This section asks which biaxial strain in the (001) plane gives TaCo6W (P4/mmm) a density of 12.56 g/cm³, within 0.01 g/cm³. Each run is a CHGNet 0.3.0 calculation in the chgnet package. The choice is restricted to the settings -0.8, 0, +0.8 and +1.6 %, since runs are possible at these values only.

The search begins at +1.6 %, with a result of 12.48 g/cm³.

It is well established that stretching a crystal usually lowers its density. With the current value too low, the sensible next choice is 0 %, and it yields 12.56 g/cm³.

This is close enough to the target of 12.56 g/cm³, within the tolerance, and the search ends after two runs.